Question: which biaxial strain in the (100) plane gives CeAu4Si2 (Cmmm) an in-plane stress of -4.06 GPa, to within 0.30 GPa? Runs with SevenNet at the SevenNet-l3i5 level settle it. No setting other than -3, -1.5, +1.5 and +3 % can be run.

At -1.5 %, the starting value is -1.70 GPa.

So far the result is too high, and more stretching needs more tensile stress. The search therefore moves to -3 %, with -3.88 GPa. The result is within tolerance, which ends the search after two runs.